**Searching crystals that contain oxygen for a target density**

Target: a density of 6.45 g/cm³, tolerance 0.10 g/cm³, among 11 crystals that contain oxygen. The calculations use PET-OMat-S in UPET 0.3.1 and treat one candidate at a time.

The following list shows the mean atomic mass, known for all candidates.

| candidate | mean atomic mass (u) |
|---|---|
| Sr2MgNb2PbO9 (P-3m1) | 49.1 |
| MnGa2SiO6 (P-6m2) | 31.8 |
| BaCaCoWO6 (F-43m) | 51.6 |
| CaVO3 (cubic perovskite) | 27.8 |
| La2LuAlO6 (Pm) | 57.6 |
| Li2TaCo3O8 (R-3m) | 35.7 |
| CaMnO3 (R-3) | 28.6 |
| YIn3O6 (R3) | 52.9 |
| Ba2SrTi3O9 (P4mm) | 43.3 |
| TiNb2VO8 (Pmmm) | 34.4 |
| NaClO4 (Cmcm) | 20.4 |

The choice follows a trend seen in earlier results for crystals that contain oxygen. Those with a higher mean atomic mass mostly have a higher density.

The first calculation treats CaVO3 and yields 4.04 g/cm³. Since the value is too low, we choose Sr2MgNb2PbO9, whose mean atomic mass is higher at 49.1 u. Its result is 6.07 g/cm³. A linear estimate points to a mean atomic mass of roughly 53.1 u. The closest remaining candidate is YIn3O6, with 52.9 u. It yields 6.43 g/cm³. That is within the tolerance, so this crystal is the one sought. The search stops here.